**Which of the crystals that contain magnesium has the wanted Debye temperature**

Which of 12 crystals that contain magnesium has a Debye temperature of 265.8 K, within 10.0 K? We calculate the Debye temperature one candidate at a time with PET-OMat-S in UPET. The mean atomic mass of each candidate is already known:

| candidate | mean atomic mass (u) |
|---|---|
| Y2MgNiCu (Cmmm) | 64.9 |
| MgZnCd2Se4 (Imm2) | 78.8 |
| Mg4GaInAg2S8 (Amm2) | 47.1 |
| Na3YMgSe4 (P-43m) | 55.3 |
| MgCdAsCl (P3m1) | 61.8 |
| Mg2ZnCdO4 (R-3m) | 36.3 |
| Mg2Cd3TeSe4 (Cm) | 82.9 |
| MgMn6Al3As3 (P-6m2) | 50.7 |
| MgNiF4 (Cmmm) | 26.5 |
| MgCo3O4 (Amm2) | 33.1 |
| MgSc2V2Cd (Cmmm) | 54.8 |
| MgSiAs2 (I-42d) | 50.6 |

In crystals that contain magnesium, a lower Debye temperature mostly goes with a higher mean atomic mass, according to earlier results. This guides the search.

We calculate MgCo3O4 first and get 364.8 K. Above target. Mg4GaInAg2S8 has a higher mean atomic mass, 47.1 u, and gives 274.4 K. That matches 265.8 K. The search ends after two runs.